For W2TeSe3 (Imm2), the biaxial strain in the (010) plane that gives a mean nearest-neighbour distance of 2.5673 Å, within 0.0009 Å, is sought with PBE+D3(BJ) calculations in VASP. The search is limited to runs at -3.6, -2.4, -1.2 and 0 %.

The first run, at -3.6 %, gives 2.5487 Å.

The current value is too low. As stretching a crystal usually moves its atoms apart, the search steps to -1.2 % and obtains 2.5608 Å.

The last two runs, joined by a straight line, point to about +0.1 %. 0 % is the closest available and gives 2.5675 Å.

The result lies within tolerance, and the search is complete after three runs.